# Candidates from crystals that contain lanthanum for a given formation energy

Goal: among 14 crystals that contain lanthanum, find one with a formation energy of -1.38 eV/atom (tolerance 0.10 eV/atom). Each candidate is calculated separately in CP2K at the PBE level. From previous calculations, the mean nearest-neighbour distance of each candidate is listed below.

```
candidate,structure,mean nearest-neighbour distance (Å)
LaSc2S4Cl,P4/mmm,2.56
LaNbPb2O6,Fm-3m,2.25
LaYGa2O6,R32,2.07
La2Ga2SbAsP2,Pmm2,2.60
NaLaHf2O6,Fm-3m,2.21
La3LuO6,Cm,2.32
LaLuAl2O6,R32,2.00
LaTaO4,Cmc2_1,2.03
La2CrO6,I-42m,2.01
LaLuTl2S4,C2/m,2.85
NaLaTi2S6,P4/mmm,2.55
RbKLa2S4,C2/m,3.02
LaAl2B,P6_222,2.44
La2Ta2O9,C2/m,2.02
```

Choice of candidate uses a trend from earlier results: among crystals that contain lanthanum, those with a larger mean nearest-neighbour distance mostly have a higher formation energy.

Beginning with LaYGa2O6 gives -2.60 eV/atom.

The result is below target. Next comes NaLaTi2S6, whose mean nearest-neighbour distance is larger at 2.55 Å, and it gives -1.41 eV/atom.

Close enough to -1.38 eV/atom, so this crystal is the answer. Stopped after two runs.